## Choosing the biaxial strain in the (11-20) plane that gives MoP (WC type) its target mean nearest-neighbour distance

Task: determine the biaxial strain in the (11-20) plane for which the mean nearest-neighbour distance of MoP (WC type) equals 2.435 Å to within 0.003 Å, using r2SCAN calculations in the unnamed plane-wave code. The available settings are -2, -1, 0, +1 and +2 %. Runs cannot be performed anywhere else.

At −2 % the result is 2.420 Å.

The current result is too low. Given that stretching a crystal usually moves its atoms apart, 0 % is the sensible next choice, and it yields 2.453 Å.

A linear estimate from the last two runs puts the target near −1.1 %. We take the closest setting, −1 %, and obtain 2.436 Å.

This falls within the tolerance, which ends the search.

The following table sets out each run in turn, in the order in which the calculations were made.

```
strain (%),mean nearest-neighbour distance (Å)
-2,2.420
0,2.453
-1,2.436
```